Exercise: screening crystals that contain tin by minimum direct gap

Which of 11 crystals that contain tin has a minimum direct gap of 1.57 eV, within 0.10 eV? The minimum direct gap is calculated with r2SCAN+D3(BJ) in GPAW 26.7.0, one candidate at a time. The following table gives the known mean atomic mass of each candidate.

```
candidate           mean atomic mass (u)
HfSn4Se10 (P-3m1)                     96
Sn3Se4S2 (P-1)                        82
SnF4 (I4/mmm)                         39
TiSn3Se4S4 (P-3m1)                    71
CdSnO2 (P4/nmm)                       66
SnBiPS6 (R3)                          61
SnH4N2F2 (C2/m)                       21
HfSnSe3S (P3m1)                       94
PtSnSe3S (Pm)                         97
ZnSn7O8 (Pmm2)                        64
SnSeS (C2/m)                          77
```

For crystals that contain tin, earlier results suggest that the minimum direct gap tends to be smaller when the mean atomic mass is higher. We let this guide the search.

We start with TiSn3Se4S4. The calculation gives 0.56 eV. Too low. We therefore choose ZnSn7O8, whose mean atomic mass is lower (64 u), and find 1.58 eV. This is the crystal we were looking for, so the search ends after two runs.